## A search of crystals that contain oxygen for a given maximum zone-centre phonon frequency without LO shift

The target is a maximum zone-centre phonon frequency without LO shift of 468 cm⁻¹, within 10 cm⁻¹, among 8 crystals that contain oxygen. Calculations with r2SCAN in VASP were done for one candidate at a time. For each of the candidates, the mean nearest-neighbour distance is known from previous calculations. These values are given below.

| candidate | structure | mean nearest-neighbour distance (Å) |
|---|---|---|
| Hf2SnO6 | Immm | 2.1766 |
| KCoO2 | R-3m | 2.1166 |
| SrHgO2 | R-3m | 2.1192 |
| HfTeH2O6 | R-3 | 1.5590 |
| Sr4P2O | I4/mmm | 2.6992 |
| LaYO3 | P3m1 | 2.3285 |
| BaSnO3 | cubic perovskite | 2.2392 |
| PbTiO3 | P4mm | 1.9929 |

For crystals that contain oxygen, earlier results suggest that a larger mean nearest-neighbour distance usually goes with a lower maximum zone-centre phonon frequency without LO shift. This trend helped to decide which candidate to try next.

First, SrHgO2 was calculated, and the result is 655 cm⁻¹.

As this is too high, a crystal with a larger mean nearest-neighbour distance was needed, and LaYO3, at 2.3285 Å, gives 492 cm⁻¹.

The value is above the target, so the next candidate has a larger mean nearest-neighbour distance. This is Sr4P2O (2.6992 Å), which gives 385 cm⁻¹.

The search therefore ended without a match. On the basis of the results so far and the rule guiding the search, the crystal being sought should have a mean nearest-neighbour distance between 2.3285 Å and 2.6992 Å, yet none of the untried candidates falls within that range. The closest result was that of LaYO3, at 492 cm⁻¹.